The question is which of 9 crystals that contain zinc reaches a minimum direct gap of 1.4 eV to within 0.1 eV. Candidates are calculated one after another with r2SCAN+D4 in VASP. Before these calculations, all structures were relaxed with r2SCAN.

For each candidate the mean atomic mass is known in advance. The table gives these values.

```
candidate    structure  mean atomic mass (u)
Ca5ZnO6          P-6m2                  30.1
MgZnCd2Te4        Amm2                 103.1
Mg3Zn4CdO8          Pm                  35.9
MgZn7Se2S6        P3m1                  52.0
Zn3CdTeSeS2         Cm                  72.4
ZnCdO2        I4_1/amd                  52.4
Mg2ZnCdO4           Pm                  36.3
ZnCd2SeS2        I-4m2                  72.2
Mg3Zn2CdTe6       P3m1                  90.1
```

Within crystals that contain zinc, the mean atomic mass and the minimum direct gap have so far tended to move in opposite directions, those with a higher mean atomic mass mostly having a smaller minimum direct gap. This informs the selection.

Mg2ZnCdO4 is calculated first, giving a minimum direct gap of 1.6 eV.

Too high. Moving to a higher mean atomic mass, the search takes MgZn7Se2S6, whose mean atomic mass is 52.0 u, and obtains 2.2 eV.

Against the rule of thumb, MgZn7Se2S6 lies further from the target than before. The mean atomic mass evidently does not decide the matter alone, and the search goes on. Since the value lies above the target, Mg3Zn2CdTe6 is chosen for its higher mean atomic mass of 90.1 u. Its result is 1.6 eV.

On a linear estimate the target corresponds to a mean atomic mass of about 102.8 u. Among those left, MgZnCd2Te4 lies closest with 103.1 u. Its result is 1.5 eV.

The crystal sought has thus been found, and the search is complete.